Goal: find one of 9 crystals that contain sulfur with an effective electron mass of 0.25 mₑ, within 0.01 mₑ. Candidates are calculated one by one with SOGGA in VASP. Earlier calculations give the minimum direct gap of every candidate. The values are listed below.

| candidate | minimum direct gap (eV) |
|---|---|
| Ba2Ca2BiSbS (I4mm) | 0.381 |
| MgZn2SeS2 (I-4m2) | 1.953 |
| Ba2Ca2BiAsS (I4mm) | 0.328 |
| Zn3BeSeS3 (R3m) | 2.354 |
| Al4SeC2S (I-4) | 1.253 |
| Zn2BeSeS2 (I-4m2) | 2.354 |
| In4SeC2S (I-4) | 0.510 |
| Zn3HgSeS3 (R3m) | 1.020 |
| Zn3CdSeS3 (R3m) | 1.469 |

For crystals that contain sulfur, earlier results link the two properties. Those with a larger minimum direct gap mostly have a larger effective electron mass. The next candidate is chosen on this basis. Candidate 1 is Ba2Ca2BiAsS, with a result of 0.14 mₑ. Below the target, so we move to a larger minimum direct gap. Zn3CdSeS3 has 1.469 eV and gives 0.14 mₑ. This falls short. The next candidate, Zn3BeSeS3, has a larger minimum direct gap of 2.354 eV. Its result is 0.25 mₑ. This crystal is the match. The search took three runs.